**Crystals that contain lanthanum and their longitudinal speeds of sound: finding a match**

So here's the problem: of 9 crystals that contain lanthanum, which one has a longitudinal speed of sound of 3.745 km/s, to within 0.100 km/s? We'll compute the longitudinal speed of sound one candidate at a time, with PET-OMat-S in UPET 0.3.1.

Each candidate's volume per atom is already known from earlier calculations, and the table shows them.

```
candidate	volume per atom (Å³)
LaCu3Pt2 (P6/mmm)	17.16
NaLaSbI (P4/mmm)	35.21
LaNi2PbS6 (Fm-3m)	18.98
LaScO3 (P-6m2)	18.85
La2TiFeO6 (Fm-3m)	12.02
LiLaGeP2 (Pmmm)	19.43
LaCdGe (P-6m2)	26.14
LaAl2As2 (P-3m1)	22.89
LaMg2Co9 (R-3m)	13.89
```

We can lean on what is known for crystals that contain lanthanum. There, those with a larger volume per atom have mostly shown a lower longitudinal speed of sound, and this guides the choice. So we try LaScO3 first, and the longitudinal speed of sound is 6.123 km/s. Too high. We go to a larger volume per atom and take NaLaSbI, whose volume per atom is 35.21 Å³. That gives 3.482 km/s. The result is below the target, so we pick a crystal with a smaller volume per atom, namely LaCdGe at 26.14 Å³, and get 3.922 km/s. We've now done three runs, and it's worth stepping back. The pattern in the results, together with the search rule, points to a volume per atom between 26.14 Å³ and 35.21 Å³. When we check the candidates we haven't run yet, none of them has a value there. So we stop here without a match, and the closest result remains 3.922 km/s for LaCdGe.